### Search over pressure for the minimum direct gap of K4CdAs2 (R-3m)

Sought: the pressure that gives K4CdAs2 (R-3m) a minimum direct gap of 1.589 eV ± 0.030 eV. Method: LAK. Program: VASP. Calculations are available only at 0, 2, 4 and 6 GPa.

At 0 GPa, the calculation yields 1.080 eV. The value from the first run, taken at the outermost setting, was too low. This left one side of the range open, and 4 GPa was tried next, with the result 1.460 eV. The straight line through the previous two results meets the target at roughly 5.4 GPa, so the next run is at 6 GPa, the closest setting available. It gives 1.599 eV. This is within the tolerance of the target, and the search ends.